### Search among point defects in crystals that contain titanium for a target maximum gap near the Fermi level

The question was which of 10 point defects in crystals that contain titanium had a maximum gap near the Fermi level of 2.299 eV, within 0.100 eV. It was answered by r2SCAN+D3(BJ)-ATM calculations in the unnamed plane-wave code, one candidate after another.

For each candidate, the distance to the site's neighbours from earlier calculations is given here.

```
candidate    crystal structure                      defect  mean distance to neighbours (Å)
TiZnO3                     R-3  Cd-doped, cell of 40 atoms                            2.248
ZrTiS4                   P-3m1  Bi-doped, cell of 24 atoms                            2.664
TiSn3O8                   C222                    16.7% Sb                            2.048
ZrTiSe2S2                 P3m1  Br-doped, cell of 24 atoms                            2.715
HfTi3O8                   Immm  Sn-doped, cell of 36 atoms                            2.050
TiS2                 CdI2 type  Hf-doped, cell of 27 atoms                            2.507
Sr3Ti2O7                I4/mmm  Zr-doped, cell of 48 atoms                            2.045
SrTiO3        cubic perovskite  Ge-doped, cell of 40 atoms                            1.907
TiO2                  I4_1/amd  Pd-doped, cell of 30 atoms                            1.979
HfTi2Pt4Sb4              I-42m  Zr-doped, cell of 44 atoms                            2.704
```

The choice of the next candidate was guided by earlier results for point defects in crystals that contain titanium: in these, a larger distance to the site's neighbours was mostly found together with a smaller maximum gap near the Fermi level.

The search started from Hf-doped TiS2, which gave 0.265 eV. This was too low, so a crystal with a smaller distance to the site's neighbours came next: Pd-doped TiO2, with a distance to the site's neighbours of 1.979 Å. It gave 1.986 eV. The value fell short of the target, so the search moved to a smaller distance to the site's neighbours, taking Ge-doped SrTiO3 (1.907 Å). It gave 2.328 eV. This was the crystal that had been looked for, and the search ended after three runs.